Among 9 crystals that contain molybdenum, we look for one with a band gap of 4.14 eV within 0.10 eV, calculating the band gap with HSEsol in VASP 6.6.1 for one candidate at a time. The crystal structures come from an earlier relaxation with PBEsol. For all candidates, the mean atomic mass is known in advance, as the following table shows.

| candidate | structure | mean atomic mass (u) |
|---|---|---|
| WMo2Si6 | C222 | 60 |
| ZrMo2O8 | C2/m | 37 |
| AlMo4S8 | F-43m | 51 |
| Ba2FeMoO6 | Fm-3m | 52 |
| WMoO5 | Pmc2_1 | 51 |
| In6MoO12 | R-3 | 51 |
| WMoO6 | P4mm | 47 |
| MoSeO | P4/nmm | 64 |
| MoTe2O9 | P-3m1 | 41 |

The choice follows a trend from earlier results for crystals that contain molybdenum: where the mean atomic mass is higher, the band gap is mostly smaller. We begin with WMo2Si6, which gives 0.42 eV. To bring the result up, we take a crystal with a lower mean atomic mass, namely MoTe2O9 at 41 u. Its result is 1.67 eV. The value falls short of the target, so we move to ZrMo2O8, whose mean atomic mass of 37 u is lower. It gives 4.10 eV. The result matches the target within the tolerance, which identifies this crystal as the one sought.